## Finding the biaxial strain in the (0001) plane that gives SiO2 (P3_221) a target maximum zone-centre phonon frequency without LO shift

For SiO2 (P3_221), the biaxial strain in the (0001) plane is varied until the maximum zone-centre phonon frequency without LO shift reaches 1139.5 cm⁻¹ within 0.5 cm⁻¹. All runs use PBE in Quantum ESPRESSO. The set of permitted settings is limited to -2, -1, 0, +1 and +2 %.

A first calculation at −1 % gives 1134.5 cm⁻¹. The result lies below the target. To find the direction, a second run at +1 % is needed, and it gives 1139.5 cm⁻¹. This is within the tolerance of the target, and the search ends after two runs.